Screening films with (110) faces for a target surface energy

Which of 10 films with (110) faces has a surface energy of 1.5 J/m², within 0.1 J/m²? To find out, we calculate the surface energy for one candidate after another with PBE in GPAW. From previous calculations we already know the mean nearest-neighbour distance of each candidate. These values are listed here.

```
candidate        crystal structure    film  mean nearest-neighbour distance (Å)
GaCo(110)                CsCl type   6.1 Å                                 2.47
CsTlBrCl(110)                 P4mm   6.9 Å                                 3.10
Al2CoNi(110)                  Pmm2   8.7 Å                                 2.42
Na2LiGaAs2(110)               Cmce   4.6 Å                                 2.62
NaScPd2(110)                P4/mmm   9.1 Å                                 2.79
TiPtGe(110)           half-Heusler   6.4 Å                                 2.54
HfTaC2(110)                 P4/mmm   9.1 Å                                 2.21
CsRbClF(110)                  P4mm   6.3 Å                                 2.82
GaAlAs2(110)                P4/mmm   5.4 Å                                 2.57
In(110)                        fcc  10.1 Å                                 3.22
```

Among films with (110) faces, a larger mean nearest-neighbour distance has mostly gone together with a lower surface energy in earlier results. We use this to choose the next candidate. For Na2LiGaAs2(110), the first candidate, the calculation yields 0.5 J/m². Because the result is too low, we choose HfTaC2(110) next, whose mean nearest-neighbour distance of 2.21 Å is smaller. Its value is 1.5 J/m². With this result the search is complete, as this crystal is the one we set out to find.